Pressure as a control on the lattice parameter a of Ta2Co3Mo3 (Amm2)

For Ta2Co3Mo3 (Amm2), the goal is a lattice parameter a of 4.3249 Å within 0.0020 Å, and the pressure that gives it is sought through PBEsol calculations in SIESTA 5.4.2. Only the settings 0, 3, 6 and 9 GPa were available for the runs.

The first run, at 0 GPa, gives 4.3385 Å. The value so far is too high. Since pressure usually shortens the lattice parameters, the next setting is 6 GPa, which gives 4.3080 Å.

According to a straight line through the two latest runs, the target should be met near 2.7 GPa. The nearest setting, 3 GPa, gives 4.3239 Å. This is within the tolerance, and the search ends after three runs.